We want to find the biaxial strain in the (100) plane at which AlGa3In2N6 (Cm) has a band gap of 0.982 eV, give or take 0.004 eV. To find it, we run PBE calculations in VASP. The available settings are limited to -1.2, 0, +1.2 and +2.4 %.

The first run, at 0 %, gives 0.970 eV. Too low so far. To see which way the value moves, we make a second run at +1.2 %, which gives 0.943 eV.

The last step went the wrong way, so we try −1.2 %, on the other side. It gives 0.985 eV. The result is close enough to the target, so we are done after three runs.